Question: at which biaxial strain in the (001) plane does the mean nearest-neighbour distance of MgTaNbO6 (P-42_1m) reach 1.9775 Å, within 0.0020 Å? Calculations with PET-OMat-S in UPET answer it. Runs are possible only at -3.6, -2.4, -1.2 and 0 %.

Starting at 0 %, the calculation returns 2.0093 Å. The current result is too high. It is known that stretching a crystal usually moves its atoms apart. This points to -1.2 %, which gives 2.0072 Å.

The last step went the right way but not far enough, so the next run goes on to -2.4 %. It gives 1.9937 Å. The linear estimate from the last two runs is about -3.8 %. We run at -3.6 %, the closest available setting, and get 1.9787 Å. This meets the target of 1.9775 Å within the tolerance, and the search stops.